Using PET-MAD-S 1.6+D3(BJ) in UPET, I calculated the elastic constant C44 for one candidate at a time, to find which of 11 crystals that contain yttrium reaches 96.3 GPa within 5.0 GPa.

Earlier calculations provide the mean nearest-neighbour distance for all of the candidates, which I list here.

```
candidate,structure,mean nearest-neighbour distance (Å)
YScN2,P4/nmm,2.235
Y4As2S3,P-6m2,2.739
YIn2N3,P-3m1,2.348
YSc2AlN4,R3m,2.211
YScInN3,I4mm,2.249
Y2ScInN4,R3m,2.342
NaYF4,R-3m,2.251
YSc2Al2N5,R3m,2.172
CsYF4,R-3m,2.344
YAlGaN3,P3m1,2.155
YSc2InN4,R3m,2.288
```

In earlier results for crystals that contain yttrium, the mean nearest-neighbour distances and elastic constants C44 mostly move in opposite directions, a larger mean nearest-neighbour distance going with a lower elastic constant C44. I used this when choosing among the candidates. The search began with YIn2N3, which gave 86.5 GPa. The result being too low, the next candidate was YSc2InN4, which has a smaller mean nearest-neighbour distance (2.288 Å). It gave 108.8 GPa. Joining the last two results by a straight line suggests a mean nearest-neighbour distance of about 2.322 Å. I took Y2ScInN4 (2.342 Å), the nearest of those left, and obtained 95.9 GPa. That result identifies the crystal I was looking for, and no further candidates were examined.